## Searching point defects in crystals that contain nitrogen for a given defect formation energy

Which of these 16 point defects in crystals that contain nitrogen has a defect formation energy of 6.07 eV, within 0.30 eV? We find out by calculating defect formation energy for one candidate after another with SevenNet-l3i5 in SevenNet 0.13.0.

The table below collects the outward shift of the neighbours of the candidates, as found in earlier calculations.

```
candidate   crystal structure                                                                                 defect  mean outward shift of neighbours (Å)
LiGe2N3                Cmc2_1                                              N vacancy (3-fold site), cell of 35 atoms                                −0.179
AlGaIn2N4                 I-4                                                    Al-on-Ga antisite, cell of 32 atoms                                −0.059
Ta6CN2                   P312                                              N vacancy (site 1 of 2), cell of 26 atoms                                −0.006
AlB4PN4                   R3m                                              N vacancy (site 1 of 4), cell of 39 atoms                                 0.055
Ga5InN6                  P3m1                                              N vacancy (site 5 of 6), cell of 35 atoms                                −0.081
ZnSiN2                   P3m1  N vacancy (next to 1 Si), −0.75% biaxial strain in the (0001) plane, cell of 35 atoms                                −0.034
GaAlN2                   P3m1                                                           Al vacancy, cell of 35 atoms                                 0.238
Sc2Al2InN5                 Cm                              N vacancy (next to 2 Al, 2 In and 2 Sc), cell of 29 atoms                                 0.010
Sc3Al2InN6               P3m1                                             Al vacancy (site 2 of 2), cell of 47 atoms                                 0.161
Si3Ge3N8                  P-6                                    N vacancy (next to 2 Ge and 1 Si), cell of 27 atoms                                −0.108
Ti2CN                   P-3m1                                              C vacancy (site 2 of 2), cell of 47 atoms                                 0.105
Hf2TiNb3N6               P3m1                                              N vacancy (site 5 of 6), cell of 47 atoms                                 0.032
TiNbN2               I4_1/amd                                                    Nb-on-Ti antisite, cell of 32 atoms                                 0.059
AlIn2N3                  P3m1                                             In vacancy (site 3 of 4), cell of 35 atoms                                 0.149
HfTiN                    Cmmm                                                    Ti-on-Hf antisite, cell of 24 atoms                                −0.071
Ga3AlN4                  P3m1                                             Ga vacancy (site 2 of 3), cell of 31 atoms                                 0.191
```

Earlier results for point defects in crystals that contain nitrogen show that those with a larger outward shift of the neighbours mostly have a higher defect formation energy. We can use that to guide the choice. Starting with the C vacancy in Ti2CN, the result is 0.91 eV. Since the result is below the target, we pick the Al vacancy in GaAlN2 with its larger outward shift of the neighbours of 0.238 Å. That gives 9.39 eV. A straight line through the last two results puts the target at an outward shift of the neighbours of about 0.186 Å. The closest remaining candidate is the Ga vacancy in Ga3AlN4, at 0.191 Å, and it gives 7.09 eV. The linear estimate from the last two results says outward shift of the neighbours should be about 0.170 Å. We take the Al vacancy in Sc3Al2InN6, with 0.161 Å, the closest left, and get 6.04 eV. So the search stops here: this crystal is the one, found after four runs.